Finding a crystal with a given ionisation energy among films with (11-20) faces

The question is which of 15 films with (11-20) faces has an ionisation energy of 5.948 eV within 0.090 eV. To answer it, we calculate the ionisation energy with PW91 in VASP, taking the candidates one by one. All crystal structures had first been relaxed with PBEsol, and the calculations were then carried out on those structures.

From earlier calculations we already know the band gap of each candidate, as listed in the following table.

\begin{tabular}{lrrr}
\hline
candidate & crystal structure & film & band gap (eV) \\
\hline
SnPbTeS(11-20) & R3m & 6.5 Å & 0.37 \\
Zn2HgTe2Se(11-20) & P3m1 & 8.6 Å & 1.29 \\
GaInSbAs(11-20) & R3m & 8.6 Å & 0.79 \\
Na2TaNbO6(11-20) & R-3 & 11.0 Å & 2.79 \\
LiTaO3(11-20) & R3c & 10.3 Å & 3.48 \\
ZnHgSeS(11-20) & P3m1 & 4.0 Å & 2.12 \\
HgZnTe2(11-20) & R3m & 8.9 Å & 1.13 \\
CdHgS2(11-20) & P3m1 & 8.3 Å & 1.41 \\
MgZnTe2(11-20) & R3m & 11.0 Å & 1.98 \\
GaInSb2(11-20) & P3m1 & 8.9 Å & 0.93 \\
CdHgTeS(11-20) & P3m1 & 8.7 Å & 1.26 \\
CaIn2P2(11-20) & P6\_3/mmc & 8.0 Å & 0.36 \\
TaGe2Sb(11-20) & R3m & 3.7 Å & 0.51 \\
ScInN2(11-20) & P3m1 & 5.3 Å & 0.92 \\
AlInCO(11-20) & P3m1 & 8.7 Å & 0.15 \\
\hline
\end{tabular}

Earlier results for films with (11-20) faces show that those with a larger band gap mostly have a higher ionisation energy, and this guides our choice among the candidates.

The search opens with LiTaO3(11-20), whose calculated ionisation energy is 6.880 eV.

Since the result is too high, ZnHgSeS(11-20) comes next. Its band gap of 2.12 eV is smaller. The calculation gives 5.946 eV.

The result lies close enough to the target of 5.948 eV, and this crystal is therefore the one sought.